We seek the share of Zn replaced by Be at which ZnSe (zinc blende) has a transverse speed of sound of 2.30 km/s, within 0.06 km/s. The answer comes from PET-OMAD-S calculations in UPET 0.3.1. Only the settings 0, 25, 50, 75 and 100 % are available for runs.

A first run at 25 % gives 2.55 km/s. This is too high. One run does not show which way to go. So a second run is made at 50 %. It gives 2.78 km/s. The direction was wrong. A run at 0 %, on the other side, gives 2.28 km/s. This is within the tolerance, and the search ends. Interpolation between the runs puts an exact value of 2.30 km/s near 1.9 %.